Goal: a lattice parameter a of 5.87 Å for Au2P3 (C2/m), within 0.01 Å, by tuning the pressure. Calculations: PET-OMat-S in UPET. Runs are possible at 0, 1.5, 3, 4.5 and 6 GPa and at no other setting.

First setting tried: 0 GPa. Result: 5.92 Å. So far the result is too high. I know that pressure usually shortens the lattice parameters, so the next setting to try was 3 GPa. It gave 5.87 Å. That matches 5.87 Å within tolerance. Done.